## Crystals that contain cadmium with a prescribed elastic constant C33

Among 12 crystals that contain cadmium, one with an elastic constant C33 of 40.1 GPa, within 8.0 GPa, is sought. Candidates are calculated one at a time with LDA in VASP.

The formation energy of each candidate, known from earlier calculations, is listed below.

```
candidate	structure	formation energy (eV/atom)
Mg2CdHg2S5	I-4m2	-0.835
NaCdP	P6_3mc	-0.251
CdTe	wurtzite	-0.355
ZnCdSn2O6	R3	-1.811
Cd2TeSe	P3m1	-0.427
Mg2CdO3	P-3m1	-2.468
Cd6TeSe3S2	P3m1	-0.530
Zn2CdO3	P3m1	-1.503
Be3CdSe3S	R3m	-0.738
CdPbTeSe	R3m	-0.383
MgCdPI	P3m1	-0.517
Cd3Te2Se	I-4m2	-0.406
```

In crystals that contain cadmium, as earlier results show, the elastic constant C33 mostly falls as the formation energy rises, being lower where the formation energy is higher, and the choice follows this.

The search starts with Mg2CdHg2S5, which gives 71.7 GPa.

Since the result is too high, Cd6TeSe3S2 is taken next, with its higher formation energy of -0.530 eV/atom. It gives 91.1 GPa.

Against expectation from the formation energy, the result for Cd6TeSe3S2 lies further from the target. Further candidates follow. Since the result lies above the target, the next candidate should have a higher formation energy. The choice is NaCdP (-0.251 eV/atom), giving 39.2 GPa.

This crystal matches the target, and the search ends here.